# Search for a specified density in crystals that contain selenium

Using r2SCANh in VASP, we calculate the density of 9 crystals that contain selenium one by one until a value of 3.8 g/cm³, within 0.1 g/cm³, is found.

The mean atomic mass of each candidate is already known and is listed below.

<table>
<tr><th>candidate</th><th>structure</th><th>mean atomic mass (u)</th></tr>
<tr><td>NaGa2AgSe4</td><td>I-4</td><td>73.3</td></tr>
<tr><td>Sc2AgAsSe2</td><td>I-4m2</td><td>71.8</td></tr>
<tr><td>In2AgAsSe2</td><td>I-4m2</td><td>95.1</td></tr>
<tr><td>GaAgSe2</td><td>I-42d</td><td>83.9</td></tr>
<tr><td>CaSe</td><td>rock salt</td><td>59.5</td></tr>
<tr><td>CaSnSe2</td><td>P4/mmm</td><td>79.2</td></tr>
<tr><td>NaGaSe2</td><td>I-42d</td><td>62.7</td></tr>
<tr><td>Mg4Se3S</td><td>P-43m</td><td>45.8</td></tr>
<tr><td>SnSe</td><td>rock salt</td><td>98.8</td></tr>
</table>

Earlier results for crystals that contain selenium link a higher mean atomic mass to a higher density in most cases, and the candidates are chosen accordingly. As the first candidate, In2AgAsSe2 has a density of 5.6 g/cm³. This is above the target, so a crystal with a lower mean atomic mass is next: NaGaSe2, with 62.7 u. It gives 4.0 g/cm³. Linear estimation from the last two results points to a mean atomic mass of about 58.6 u. We take CaSe, whose mean atomic mass of 59.5 u is the closest available, and obtain 3.8 g/cm³. With a result matching 3.8 g/cm³, this crystal is the one sought, identified after three runs.